Which of 12 films that contain indium has an ionisation energy of 5.209 eV within 0.080 eV? Candidates calculated in turn with LDA using SIESTA 5.4.2. Crystal structures were relaxed with PBE before these calculations. Earlier calculations give the following band gap for the candidates.

| candidate | crystal structure | film | band gap (eV) |
|---|---|---|---|
| In3As2P(11-20) | P3m1 | 8.6 Å | 0.924 |
| Ga2In3AsP4(11-20) | R3m | 6.2 Å | 0.583 |
| AlGaIn2N4(11-20) | P3m1 | 6.7 Å | 0.951 |
| Al2InSb2As(11-20) | P3m1 | 4.4 Å | 1.504 |
| ScInO3(11-20) | R3c | 10.9 Å | 1.882 |
| In4AsP2N(11-20) | R3m | 4.1 Å | 1.575 |
| GaIn2Sb2As(11-20) | P3m1 | 9.0 Å | 0.751 |
| AlGa2In2As5(11-20) | R3m | 4.2 Å | 1.650 |
| Na2InCuP2(001) | – | 7 Å, Na at the surface | 0.172 |
| AlInO3(100) | C2/m | 12.8 Å | 2.226 |
| Ga3InSb4(11-20) | R3m | 4.5 Å | 1.018 |
| GaIn2As3(11-20) | P3m1 | 4.3 Å | 1.546 |

The choice of candidates relies on earlier results for films that contain indium, in which a larger band gap has mostly come with a higher ionisation energy. Start with GaIn2As3(11-20): 5.354 eV. Above target. The next candidate, Al2InSb2As(11-20), has a smaller band gap of 1.504 eV and returns 5.250 eV. Accepted as the crystal looked for. Total: two runs.